# Screening sulfur interstitials in crystals that contain sulfur for a chosen defect formation energy

Out of 9 sulfur interstitials in crystals that contain sulfur, which one has a defect formation energy of 2.315 eV within 0.070 eV? Candidates are calculated one at a time with SevenNet-l3i5 in SevenNet 0.13.0 to answer this. From earlier calculations, the maximum shift of a host atom of each candidate is already known:

<table>
<tr><th>candidate</th><th>crystal structure</th><th>defect</th><th>max. shift of a host atom (Å)</th></tr>
<tr><td>Na2S</td><td>antifluorite</td><td>S interstitial, cell of 49 atoms</td><td>1.0</td></tr>
<tr><td>KCrP2S7</td><td>C2</td><td>S interstitial, cell of 34 atoms</td><td>1.2</td></tr>
<tr><td>Zn2BeCdS4</td><td>P3m1</td><td>S interstitial, cell of 33 atoms</td><td>1.0</td></tr>
<tr><td>Nb4VS8</td><td>P6_3/mmc</td><td>S interstitial, cell of 27 atoms</td><td>0.4</td></tr>
<tr><td>Al2S3</td><td>R-3c</td><td>S interstitial, cell of 31 atoms</td><td>1.0</td></tr>
<tr><td>Zn2SeS</td><td>R3m</td><td>S interstitial, cell of 29 atoms</td><td>1.1</td></tr>
<tr><td>Cr2FeS4</td><td>spinel</td><td>S interstitial, cell of 29 atoms</td><td>1.3</td></tr>
<tr><td>NaBiS2</td><td>R-3m</td><td>S interstitial, cell of 29 atoms</td><td>0.9</td></tr>
<tr><td>MgZn2S3</td><td>P3m1</td><td>S interstitial, cell of 25 atoms</td><td>1.0</td></tr>
</table>

Since earlier results for sulfur interstitials in crystals that contain sulfur show that a larger maximum shift of a host atom mostly comes with a lower defect formation energy, that relation is used to decide which candidate to try. The S interstitial in MgZn2S3 was calculated first and gives a defect formation energy of 1.882 eV. As the result lies below the target, the search continues with the S interstitial in NaBiS2, where the maximum shift of a host atom is smaller at 0.9 Å, and obtains 1.144 eV. The result for the S interstitial in NaBiS2 moved away from the target, against the rule of thumb, so the maximum shift of a host atom is evidently not all that matters. The search continues regardless. As the result lies below the target, the search continues with the S interstitial in Nb4VS8, where the maximum shift of a host atom is smaller at 0.4 Å, and obtains 2.285 eV. This is the one we were after, which ends the search after three runs.